How the pressure changes the lattice parameter a of Pd (fcc)

Which pressure gives Pd (fcc) a lattice parameter a of 3.8734 Å? We accept any result within 0.0020 Å. To find out, we run EAM calculations in LAMMPS. Only the following settings can be chosen for a run: 0, 2.5, 5 and 7.5 GPa.

The first run is at 0 GPa. It gives 3.8900 Å. The current value is too high. Here the physics helps, since pressure usually shortens the lattice parameters. The next setting is therefore 2.5 GPa. It gives 3.8740 Å. That is what we wanted. The target of 3.8734 Å is reached within the tolerance, and the search ends after two runs.